Using UPET 0.3.1 with PET-OMat-S, I went through 11 crystals of space group R-3m one at a time to find one with a longitudinal speed of sound of 6.050 km/s, within 0.100 km/s. The table lists the mean nearest-neighbour distance of each candidate, known from previous calculations.

```json
[
  {"candidate": "Sc2TeSe", "mean nearest-neighbour distance (Å)": 2.78},
  {"candidate": "TlSbTe2", "mean nearest-neighbour distance (Å)": 3.20},
  {"candidate": "ZrAg", "mean nearest-neighbour distance (Å)": 3.02},
  {"candidate": "Zn2Ni3O5", "mean nearest-neighbour distance (Å)": 2.13},
  {"candidate": "ZrSi3Ge2N8", "mean nearest-neighbour distance (Å)": 1.92},
  {"candidate": "Zn2Cr3AlS8", "mean nearest-neighbour distance (Å)": 2.37},
  {"candidate": "Co4RuSi10", "mean nearest-neighbour distance (Å)": 2.32},
  {"candidate": "Al5Ni2", "mean nearest-neighbour distance (Å)": 2.52},
  {"candidate": "Li5Zr2", "mean nearest-neighbour distance (Å)": 2.72},
  {"candidate": "Hf3Nb2N5", "mean nearest-neighbour distance (Å)": 2.24},
  {"candidate": "AuPO2", "mean nearest-neighbour distance (Å)": 2.09}
]
```

Among crystals of space group R-3m, a larger mean nearest-neighbour distance has mostly gone with a lower longitudinal speed of sound in earlier results, so the search uses that as a guide. Starting with Zn2Ni3O5, the calculated longitudinal speed of sound is 6.524 km/s. That's too high, so next is a crystal with a larger mean nearest-neighbour distance: Hf3Nb2N5, at 2.24 Å. It gives 6.077 km/s. This crystal fits the target of 6.050 km/s. The search ends here.